We have 9 crystals that contain tin. We want one with an effective electron mass of 0.066 mₑ, give or take 0.008 mₑ. Each candidate is calculated separately with PBEsol+D3 in SIESTA. All structures had been relaxed in advance. That relaxation used PBEsol, a different method. The next table shows one known value per candidate. It is the minimum direct gap, taken from earlier calculations.

\begin{tabular}{lr}
\hline
candidate & minimum direct gap (eV) \\
\hline
SiGeSn2O8 (I-4) & 1.428 \\
Sr2SnO4 (I4/mmm) & 3.020 \\
SiGe2SnO8 (Immm) & 1.707 \\
Si2GeSnO8 (Cmm2) & 2.188 \\
Sn2CO6 (C222) & 1.626 \\
Sn5PbC6 (P3m1) & 0.579 \\
Na2ZnSnO4 (C2/m) & 1.732 \\
Si6SnC7 (R3m) & 2.104 \\
MgCdSn2O6 (R3) & 1.752 \\
\hline
\end{tabular}

Earlier results for crystals that contain tin show a trend. Those with a larger minimum direct gap mostly have a larger effective electron mass. We use this to guide our choice.

Let us begin with MgCdSn2O6. Its effective electron mass is 0.218 mₑ. The target is lower than this. We move to a crystal with a smaller minimum direct gap. That is Sn5PbC6, at 0.579 eV. The result is 0.065 mₑ. So this crystal matches the target of 0.066 mₑ. We can stop the search now.